## The effective electron mass across crystals of four elements and the search for a target value

Goal: an effective electron mass of 1.12 mₑ, within 0.04 mₑ, among 12 crystals of four elements. Method: PBEsol in Quantum ESPRESSO, applied to one candidate after another.

The minimum direct gap of every candidate is known from earlier calculations. Here they are.

| candidate | minimum direct gap (eV) |
|---|---|
| Al2GaIn3N6 (P31m) | 0.7 |
| Y2ScBN4 (Cm) | 1.9 |
| Rb2NaInF6 (Fm-3m) | 5.5 |
| Al2BSbP2 (P3m1) | 1.4 |
| Y2Ga3InN6 (P31m) | 1.3 |
| Na2NbPO6 (R32) | 2.4 |
| Sc2TaNbO8 (P2) | 3.7 |
| Ba3HfTi2O9 (P4/mmm) | 1.9 |
| KLaHf2O6 (P4/mmm) | 3.6 |
| Al2In6AsP7 (P3m1) | 0.9 |
| Y2ScInN4 (P4mm) | 0.3 |
| InBSbP (R3m) | 0.7 |

Among crystals of four elements, a larger minimum direct gap mostly goes with a larger effective electron mass. Earlier results show this. It guides which candidate to try next.

First candidate: Sc2TaNbO8, with an effective electron mass of 2.00 mₑ. We are above the target. We pick a crystal with a smaller minimum direct gap. That is Y2Ga3InN6, with 1.3 eV, and it gives 0.16 mₑ. Linear estimate from the last two results: minimum direct gap about 2.6 eV. Closest remaining candidate Na2NbPO6 (2.4 eV) gives 1.09 mₑ. This crystal is the one sought. The search took three runs.